For AlN (zinc blende), the question is which biaxial strain in the plane normal to [111] gives a shortest interatomic distance of 1.867 Å within 0.001 Å. It is answered with LDA calculations, run in the unnamed plane-wave code. For this question the available settings are -2.5, -2.08, -1.67, -1.25, -0.83, 0, +0.42, +0.83, +1.25, +1.67, +2.08 and +2.5 %. No other values can be computed.

Starting at +1.25 %, the calculation gives 1.883 Å. It is known that stretching a crystal usually moves its atoms apart. As the value obtained so far is too high, the search moves to -1.67 %, and the result there is 1.860 Å. The last two results, joined by a straight line, reach the target at about -0.78 %. A run at -0.83 %, the nearest setting, gives 1.870 Å. Following a straight line through the last two runs, the target lies near -1.08 %. The next run uses -1.25 %, the nearest setting, and gives 1.865 Å. The search ends without a match. The target, 1.867 Å, lies between the results of the neighbouring settings -1.25 % and -0.83 %, and both miss it by more than the tolerance. The nearest is -1.25 % at 1.865 Å, and linear interpolation places the target near -1.08 %.

Below, the same runs are summarized in a single table, ordered as they were carried out.

| strain (%) | shortest distance (Å) |
|---|---|
| 1.25 | 1.883 |
| -1.67 | 1.860 |
| -0.83 | 1.870 |
| -1.25 | 1.865 |